Setting the band gap of TiBrN (Pmmn) by varying the biaxial strain in the (001) plane

We ask at which biaxial strain in the (001) plane the band gap of TiBrN (Pmmn) reaches 1.388 eV, within 0.009 eV. We answer this with HSEsol calculations in VASP 6.6.1. We used structures relaxed previously with PBE+D3(BJ). Calculations are available only at -1.5, -0.75, 0, +0.75 and +1.5 %.

We start at 0 %. This gives 1.480 eV. The first value is too high. To learn which way to move, we run at −0.75 %. This gives 1.525 eV. Fitting a straight line to the last two points gives roughly +1.53 %. The nearest setting we can use is +1.5 %. It returns 1.393 eV. It matches 1.388 eV within the tolerance. The search ends after three runs.